## A search among films with (10-10) faces for a chosen ionisation energy

Which of 9 films with (10-10) faces has an ionisation energy of 5.778 eV, within 0.100 eV? The ionisation energy is calculated for one candidate at a time, with PBE in Quantum ESPRESSO.

Below is the band gap of each candidate, taken from earlier calculations.

```
candidate           crystal structure                     film  band gap (eV)
LuF3(10-10)                     P-3m1                   10.1 Å          6.824
MgZn3Cd2O6(10-10)                   –  10 Å, Cd at the surface          1.127
CdS(10-10)                     P6_3mc                    3.6 Å          1.813
YAl2N3(10-10)                   P-3m1                   13.4 Å          0.245
CuCl(10-10)                  wurtzite                   10.0 Å          1.278
TiSiC2(10-10)                  P6_3mc                    8.3 Å          0.382
NaNbS2(10-10)                P6_3/mmc                    5.9 Å          0.205
NaS(10-10)                      P-62m                    4.4 Å          1.111
MgZn3CdHgO6(10-10)                  –  10 Å, Hg at the surface          1.244
```

The choice is guided by earlier results. In films with (10-10) faces, a larger band gap mostly comes with a higher ionisation energy.

The first candidate is YAl2N3(10-10). Its ionisation energy comes out at 2.188 eV.

This falls short. A larger band gap should help, so CdS(10-10) is tried. Its band gap is 1.813 eV, its result 5.757 eV.

This is within the tolerance. It is the crystal we were looking for.